Using VASP and PBEsol, the band gap of 14 crystals that contain lithium is calculated candidate by candidate until one reaches 8.1 eV within 0.1 eV.

For every candidate, the mean atomic mass is known in advance:

| candidate | mean atomic mass (u) |
|---|---|
| NaLiB2F8 (Amm2) | 17 |
| LiAgSe (P4/mmm) | 65 |
| LiCrO2 (R-3m) | 23 |
| NaLi2LaBi2 (P-3m1) | 99 |
| LiBePS4 (I-4) | 25 |
| NaLiMn3O6 (C2) | 26 |
| Li3Mg (Fm-3m) | 11 |
| LiGaSe2 (P-3m1) | 59 |
| Li2ZnPt (P4/mmm) | 69 |
| Na3LiGe8N12 (Cm) | 34 |
| KLi3GeO4 (P-1) | 22 |
| CaLi2Ta2O7 (I4/mmm) | 44 |
| Li2AlInSe4 (I-4) | 59 |
| LiIn3 (Cu3Au type) | 88 |

Among crystals that contain lithium, earlier results show that the band gap is mostly smaller where the mean atomic mass is higher. This rule guides the search.

The first candidate is Li2ZnPt, whose band gap comes out as 0.0 eV. To bring the value up, the next candidate has a lower mean atomic mass: NaLiB2F8 (17 u). It returns 8.1 eV. Here we have found the crystal in question, and no further run is needed.